We calculate the mean nearest-neighbour distance of 11 crystals that contain gallium one by one with LDA in the unnamed plane-wave code until one reaches 2.373 Å within 0.030 Å.

For every candidate, the mean atomic mass is known in advance. The table lists it.

| candidate | mean atomic mass (u) |
|---|---|
| GaIn3N4 (P3m1) | 58.78 |
| AlGa3SbAs3 (Pmm2) | 72.83 |
| GaPt3 (Cu3Au type) | 163.74 |
| GaAl3N4 (Amm2) | 25.84 |
| GaCuO2 (P6_3/mmc) | 41.32 |
| GaAlSb2 (Cm) | 85.06 |
| AlGa3B2Sb5As (Cm) | 78.46 |
| Y2GaP3 (P-6m2) | 56.74 |
| LiGaSeS (P3m1) | 46.92 |
| AlGa2N3 (P3m1) | 34.74 |
| Mn2CrGaN (Pmm2) | 49.12 |

For crystals that contain gallium, earlier results show that the mean nearest-neighbour distance mostly rises with the mean atomic mass, with a higher mean atomic mass giving a larger mean nearest-neighbour distance. This steers the search.

1. For GaAlSb2, the first candidate, we get 2.624 Å.
2. The result is too high, so we move to a crystal with a lower mean atomic mass: Y2GaP3, with 56.74 u. It gives 2.697 Å.
3. The result for Y2GaP3 moves away from the target, against the rule of thumb, so mean atomic mass does not decide everything. We continue the search. We are above the target and move to a lower mean atomic mass: GaAl3N4, at 25.84 u, yields 1.864 Å.
4. By linear estimate from the last two results, the target lies near a mean atomic mass of 44.72 u. The closest remaining candidate, LiGaSeS at 46.92 u, gives 2.373 Å.

This is the crystal in question, and the search ends after four runs.